### Selection among crystals that contain zinc by effective electron mass

Among 9 crystals that contain zinc, we seek one with an effective electron mass of 0.063 mₑ within 0.010 mₑ. The effective electron mass is calculated for one candidate at a time with r2SCAN-L in VASP.

The band gap of each candidate, known from earlier calculations, is listed below.

| candidate | band gap (eV) |
|---|---|
| HfZn2SnO6 (R3) | 2.653 |
| MgZnGe2As4 (I-4) | 0.588 |
| ZnBeS2 (I-42d) | 3.455 |
| ZnAlCdAgS4 (I-4) | 1.858 |
| Zn4CdSe3S2 (I-4m2) | 1.521 |
| Sc2ZnO4 (R3m) | 2.926 |
| Zn2AlAgS4 (I-42m) | 2.169 |
| CaZnO2 (P-4m2) | 1.389 |
| Zn3TeS2 (P3m1) | 0.585 |

The choice of the next candidate is informed by earlier results for crystals that contain zinc, in which the effective electron mass tends to be larger where the band gap is larger.

We begin with ZnBeS2, for which the effective electron mass comes out as 0.412 mₑ.

With the result too high, ZnAlCdAgS4 is selected for its smaller band gap (1.858 eV). Its calculated value is 0.211 mₑ.

A straight line through the last two results places the target at a band gap of about 0.682 eV. Among the remaining candidates, MgZnGe2As4 (0.588 eV) comes closest and gives 0.056 mₑ.

Its result meets the target of 0.063 mₑ, so this is the crystal that was looked for.